## Finding the biaxial strain in the (001) plane at which Co3Ni2Si10 (C2/m) has the wanted in-plane stress

At which biaxial strain in the (001) plane does Co3Ni2Si10 (C2/m) reach an in-plane stress of -5.929 GPa, within 0.600 GPa? We settle this with MACE-MPA-0 calculations done in MACE 0.3.16. Only the settings -2.4, -1.2, +1.2 and +2.4 % are available for runs.

The first run, at -1.2 %, gives -2.994 GPa. Our current value was too high. Physics helps here: more stretching needs more tensile stress. That fixes the side of the next setting, -2.4 %, and the run there gave -6.193 GPa.

The value is within the tolerance, and we stopped the search at this point, after two runs in total. Between the runs, an interpolation suggests that -5.929 GPa would be hit at about -2.30 %.